# Screening of crystals that contain sulfur for a target band gap

Among 10 crystals that contain sulfur, one with a band gap of 4.33 eV, within 0.20 eV, was sought. The band gap was calculated for one candidate at a time with VASP 6.6.1 at the HSEsol level. The table below gives the volume per atom of each candidate, as obtained in earlier calculations.

```
candidate  structure  volume per atom (Å³)
LiGaS2         I-42d                 19.48
CdHgSeS         P3m1                 26.53
Pb2SeS         P-4m2                 36.84
ZnBeS2        Pmc2_1                 16.55
GaAuS2         I-42d                 20.55
HgPbSeS         P3m1                 31.03
Hg2SeS         P-4m2                 26.80
ZnHgSeS         P3m1                 23.68
Al2TeS        P4/mmm                 20.72
GaCuS2         I-42d                 18.25
```

In earlier results for crystals that contain sulfur, candidates with a larger volume per atom mostly showed a smaller band gap. The search is directed accordingly.

A first calculation for ZnHgSeS gave 1.19 eV.

A result below the target was obtained, so ZnBeS2 was selected, having a smaller volume per atom of 16.55 Å³. The calculation gave 4.24 eV.

This crystal meets the tolerance and is recorded as the result of the search, which required two runs.